## Pressure required for a target density in SrZrAl2O6 (Imm2)

The question addressed is at which pressure the density of SrZrAl2O6 (Imm2) comes to 5.228 g/cm³, within 0.009 g/cm³. It is answered with PBE calculations in VASP 6.6.1. No settings other than 0, 1.5, 3 and 6 GPa can be used for runs.

A value of 5.138 g/cm³ results from the initial run at 0 GPa.

Because pressure raises the density, and the value so far is too low, the search was moved to 3 GPa. A value of 5.230 g/cm³ was found.

The target of 5.228 g/cm³ is thereby met within the tolerance. No further runs are needed.

An interpolation between the runs gives about 2.93 GPa for exactly 5.228 g/cm³.